Crystals of three elements screened by shear modulus

The aim is to find, among 12 crystals of three elements, one with a shear modulus of 20.34 GPa, within 2.00 GPa. Candidates are calculated one after another with SevenNet-0 in SevenNet 0.13.0.

Previous calculations provide the mean nearest-neighbour distance for all candidates:

```
candidate  structure  mean nearest-neighbour distance (Å)
Ir4Si3Ge      Pmc2_1                               2.4230
Si2Sn2C          R3m                               2.2678
Mn2PdPt         Pmmm                               2.7068
Sn2SeS          R-3m                               2.9561
Sc3InO6           R3                               2.0903
Sr4Bi2O       I4/mmm                               2.8920
Na3AuO         Pm-3m                               2.5118
CoCu2S4         Imma                               2.2571
TiAu3Pt5        Imm2                               2.7645
Si6GeC7          R3m                               1.9017
LuYO3          P-3m1                               2.2546
NiPdSi2       P2_1/m                               2.3590
```

In crystals of three elements, as earlier results show, the shear modulus mostly falls as the mean nearest-neighbour distance rises: a larger mean nearest-neighbour distance goes with a lower shear modulus. This guides the search.

The search starts with NiPdSi2, which gives 35.81 GPa. That is too high, so the next candidate has a larger mean nearest-neighbour distance: Na3AuO, with 2.5118 Å. It gives 19.80 GPa. This crystal is the one that was looked for, and the search ends after two runs.